# The elastic constant C11 of crystals with the zinc-blende structure and the selection of a candidate

This section seeks, among 10 crystals with the zinc-blende structure, one whose elastic constant C11 is 159.67 GPa within 4.00 GPa. Each candidate is calculated in turn with PW91 in GPAW 26.7.0. For each candidate, the mean nearest-neighbour distance is already known from earlier calculations and is given in the following table.

```
candidate	mean nearest-neighbour distance (Å)
ZnS	2.35
HgO	2.29
ZnTe	2.67
InSb	2.86
BAs	2.08
CdO	2.22
InN	2.18
AlP	2.38
AlSb	2.69
ZnO	1.99
```

Among crystals with the zinc-blende structure, a larger mean nearest-neighbour distance has mostly gone with a lower elastic constant C11 in earlier results, and the choice of candidates follows this. For AlSb, the first candidate, the elastic constant C11 comes out as 77.44 GPa. The result is too low, so the next candidate should have a smaller mean nearest-neighbour distance: ZnS, at 2.35 Å, which gives 98.21 GPa. Since the value is too low, a crystal with a smaller mean nearest-neighbour distance is chosen next. This is BAs, with 2.08 Å, and it gives 268.14 GPa. Drawing a straight line through the last two results places the target near a mean nearest-neighbour distance of 2.25 Å. The closest remaining candidate is CdO, with 2.22 Å, which yields 106.01 GPa. A straight line through the last two results puts the target at a mean nearest-neighbour distance of about 2.17 Å. Of the candidates left, InN comes nearest at 2.18 Å, and it gives 162.60 GPa. The tolerance is satisfied, which identifies this crystal as the one the search was looking for.